Tuning the volume per atom of HfTi2N3 (I4/mmm) by biaxial strain in the (100) plane

The question is at which biaxial strain in the (100) plane the volume per atom of HfTi2N3 (I4/mmm) reaches 10.29 Å³, within 0.03 Å³. I answer it with PBEsol calculations in VASP 6.6.1. The set of settings I can compute is fixed to -1.2, 0, +1.2 and +2.4 %, and no other setting can be checked.

The first run, at 0 %, gives 10.12 Å³.

The result so far is too low. Since stretching a crystal usually gives it more volume, I move to +1.2 %, which gives 10.29 Å³.

This is close enough to 10.29 Å³, so no further run is needed.